Search among crystals that contain copper for a given maximum zone-centre phonon frequency without LO shift

Among 12 crystals that contain copper, one with a maximum zone-centre phonon frequency without LO shift of 78 cm⁻¹ within 6 cm⁻¹ is sought. PBE calculations in GPAW, one candidate at a time. Each candidate with its mean atomic mass, known beforehand:

| candidate | structure | mean atomic mass (u) |
|---|---|---|
| Li2CuSn | Heusler | 49 |
| Lu3CuTe2S3 | P-62m | 104 |
| TaAl2Cu | I4/mmm | 75 |
| Mg2CuGe | F-43m | 46 |
| Al6Cu2Ru | P-3m1 | 43 |
| SrCuF3 | P2/m | 42 |
| Cu2Ir | CdI2 type | 106 |
| Ga2Cu | P4/mmm | 68 |
| CuHg2Sn | Heusler | 146 |
| Cu3Au | Cu3Au type | 97 |
| CoCu | WC type | 61 |
| AlCuPt | half-Heusler | 95 |

The search is guided by earlier results for crystals that contain copper: where the mean atomic mass is higher, the maximum zone-centre phonon frequency without LO shift is mostly lower.

Candidate 1 is Li2CuSn, with a maximum zone-centre phonon frequency without LO shift of 366 cm⁻¹. Above the target, so a higher mean atomic mass is tried next. CuHg2Sn, at 146 u, gives 80 cm⁻¹. This crystal is the one looked for, and the search ends here.